Using PET-MAD-S 1.6 in UPET, runs on NiSnSe (P2_13) are made at several values of biaxial strain in the (111) plane until the mean nearest-neighbour distance comes to 2.4447 Å, within 0.0030 Å. The accessible settings are limited to -3, -2, -1 and 0 %, and the answer is therefore confined to these values.

Starting at 0 %, the calculation yielded 2.4862 Å. It is known that stretching a crystal usually moves its atoms apart. As the present value is too high, the search moved to −2 %, which gave 2.4543 Å. The last two results, joined by a straight line, indicate roughly −2.6 %. At −3 %, the closest setting, the result was 2.4389 Å. No available setting gives a result within the tolerance. The two settings on either side of the target of 2.4447 Å are −3 % and −2 %, and the closer of them is −3 %, which gave 2.4389 Å. Linear interpolation between their results indicates a setting of about −2.6 %.